## Crystals that contain tantalum: screening for a target minimum direct gap

This entry records a search among 11 crystals that contain tantalum for one with a minimum direct gap of 2.3 eV, to within 0.1 eV. Candidates are calculated one after another using r2SCAN in VASP. The candidates and their mean nearest-neighbour distance, as obtained in earlier calculations, are as follows.

```json
[
  {"candidate": "Ta2O5 (Pbam)", "mean nearest-neighbour distance (Å)": 1.86},
  {"candidate": "LiTaO3 (cubic perovskite)", "mean nearest-neighbour distance (Å)": 2.13},
  {"candidate": "YTaO4 (Cmmm)", "mean nearest-neighbour distance (Å)": 2.03},
  {"candidate": "BaTa2Al2Pb3O12 (I4mm)", "mean nearest-neighbour distance (Å)": 2.10},
  {"candidate": "Ba2LuTaO6 (P4/mmm)", "mean nearest-neighbour distance (Å)": 2.20},
  {"candidate": "CaTa2Bi2O9 (I4/mmm)", "mean nearest-neighbour distance (Å)": 2.10},
  {"candidate": "Ta2Nb4S15 (Cm)", "mean nearest-neighbour distance (Å)": 2.39},
  {"candidate": "Rb2TaNbO6 (Pmm2)", "mean nearest-neighbour distance (Å)": 2.10},
  {"candidate": "ScTaSn2O6 (Fm-3m)", "mean nearest-neighbour distance (Å)": 2.17},
  {"candidate": "Ta3NbO10 (Cm)", "mean nearest-neighbour distance (Å)": 1.93},
  {"candidate": "LaTaO4 (P-4m2)", "mean nearest-neighbour distance (Å)": 2.16}
]
```

For crystals that contain tantalum, previous results indicate that the minimum direct gap is mostly smaller when the mean nearest-neighbour distance is larger. This is used to order the candidates.

The first calculation, for Rb2TaNbO6, yielded 2.9 eV.

The result exceeds the target. The next candidate is therefore Ba2LuTaO6, whose mean nearest-neighbour distance is larger at 2.20 Å. Its result was 0.6 eV.

A linear estimate from the last two results placed the target at a mean nearest-neighbour distance of about 2.13 Å. The nearest candidate left was LiTaO3 (2.13 Å), which gave 3.6 eV.

The straight line through the two latest results met the target at a mean nearest-neighbour distance of about 2.16 Å, and LaTaO4, at 2.16 Å, was the nearest candidate left. It gave 3.1 eV.

As the value is too high, the search moved to a larger mean nearest-neighbour distance, choosing ScTaSn2O6 (2.17 Å). The calculation gave 2.2 eV.

This identifies the crystal in question, and no further candidates were examined.